## Searching crystals that contain barium for a target longitudinal speed of sound

The aim is to find, among 12 crystals that contain barium, one with a longitudinal speed of sound of 4.67 km/s, within 0.10 km/s. Candidates are calculated one by one with PBEsol in VASP. For each candidate, the mean nearest-neighbour distance from earlier calculations is as follows:

```
candidate,structure,mean nearest-neighbour distance (Å)
BaCaS2,P4/mmm,3.0206
BaHF,half-Heusler,2.6871
Ba2ZrPbO6,P4/mmm,2.2697
Ba2TaSnO6,P4/mmm,2.2094
BaBr2,Pnma,3.2375
BaLiAs,P-6m2,2.8783
Ba2BiPO6,Fm-3m,2.0315
BaMg2BiAs,C2/m,2.8913
BaSrZrTiO6,F-43m,2.1571
Ba2ZrNbO6,Fm-3m,2.2142
Ba2CaMoO6,Fm-3m,2.1621
BaCaTi2O6,Fm-3m,2.1222
```

For crystals that contain barium, earlier results show mean nearest-neighbour distance and longitudinal speed of sound mostly moving in opposite directions. A larger mean nearest-neighbour distance therefore points to a lower longitudinal speed of sound.

The search starts with BaBr2, which gives 2.91 km/s. Since the result lies below the target, BaHF comes next, with a smaller mean nearest-neighbour distance of 2.6871 Å. Its value is 4.19 km/s. Too low, so the search moves to a smaller mean nearest-neighbour distance and takes Ba2ZrPbO6 (2.2697 Å), which yields 5.84 km/s. The search closes here. From the results and the rule used to pick candidates, the wanted mean nearest-neighbour distance lies between 2.2697 Å and 2.6871 Å, and none of the untried crystals has a value in that range. Closest so far: BaHF, with 4.19 km/s.